### Matching a target surface energy across films that contain magnesium

For 10 films that contain magnesium, PBEsol calculations in VASP determine the surface energy one crystal at a time until one matches 0.919 J/m² within 0.060 J/m².

From earlier calculations, the mean nearest-neighbour distance of every candidate is known:

```
candidate,crystal structure,film,mean nearest-neighbour distance (Å)
MgS(10-10),wurtzite,10.5 Å,2.3869
MgZnCdO3(100),P2_1/m,5.5 Å,2.0107
CaMg2Bi2(0001),P-3m1,22.8 Å,2.9584
MgZn3CdSe5(11-20),R3m,4.1 Å,2.4026
MgCuSe2(100),Pmn2_1,8.0 Å,2.3773
MgO(110),rock salt,6.0 Å,2.0002
MgCuS2(100),C2/m,6.7 Å,2.3538
MgO2(11-20),R-3m,4.8 Å,1.6495
Mg4TeSeS2(11-20),P3m1,6.3 Å,2.4531
Mg3ZnO4(110),P4/mmm,8.5 Å,2.0969
```

For films that contain magnesium, earlier results link a larger mean nearest-neighbour distance to a lower surface energy in most cases, and the choice of the next candidate follows this trend. The first candidate is MgO2(11-20), with a surface energy of 1.578 J/m². The result exceeds the target. We pick MgO(110), with a larger mean nearest-neighbour distance of 2.0002 Å, and obtain 2.308 J/m². With MgO(110), the value moves away from the target, which shows that the mean nearest-neighbour distance is not the only factor at work. To bring the value down, the next candidate is Mg4TeSeS2(11-20), with a larger mean nearest-neighbour distance of 2.4531 Å. It gives 0.459 J/m². The last two results, joined by a straight line, point to a mean nearest-neighbour distance of about 2.3404 Å. Of the candidates left, MgCuS2(100) lies closest with 2.3538 Å. It gives 0.457 J/m². Contrary to the rule of thumb, MgCuS2(100) moves the result away from the target, so the mean nearest-neighbour distance does not tell the whole story. To raise the value, the next candidate is Mg3ZnO4(110), with a smaller mean nearest-neighbour distance of 2.0969 Å. It gives 0.941 J/m². This meets the target: Mg3ZnO4(110) gives 0.941 J/m².